Out of 15 crystals that contain niobium, we want the one with a formation energy of −0.494 eV/atom within 0.070 eV/atom. The formation energy comes from PBEsol calculations in VASP, done candidate by candidate.

Before starting, it helps to have the mean nearest-neighbour distance of each candidate at hand. These values come from earlier calculations:

| candidate | structure | mean nearest-neighbour distance (Å) |
|---|---|---|
| Nb6CN2 | P-31c | 2.1516 |
| Sc2TaNbO8 | C2 | 1.9374 |
| Zr2Nb2CN3 | R-3m | 2.2278 |
| NbMo2B6 | R-3m | 1.9481 |
| Nb3W | P2/m | 2.7754 |
| Zr2Hf2NbN5 | Cm | 2.2178 |
| Ba3SrTaNbSe9 | P3m1 | 2.7016 |
| NbWMo2 | Heusler | 2.7419 |
| NbAl2CoNi2 | Amm2 | 2.4787 |
| Nb3WMo3 | R3m | 2.6897 |
| NbSbS4 | I-4 | 2.3308 |
| HfNb7N8 | Pmmm | 2.1831 |
| NbN | P6_3/mmc | 2.1952 |
| Ti3Nb3Al2C4 | P-3m1 | 2.2477 |
| Nb3N2O3 | Cmc2_1 | 1.9648 |

For crystals that contain niobium, earlier results show a formation energy that is mostly higher where the mean nearest-neighbour distance is larger. We let this guide which candidate to try. For NbN, the first candidate, the formation energy is −1.192 eV/atom. The result is below the target. We move to a larger mean nearest-neighbour distance and pick NbAl2CoNi2 (2.4787 Å), which gives −0.426 eV/atom. That meets the target of −0.494 eV/atom within the tolerance, and the search stops here.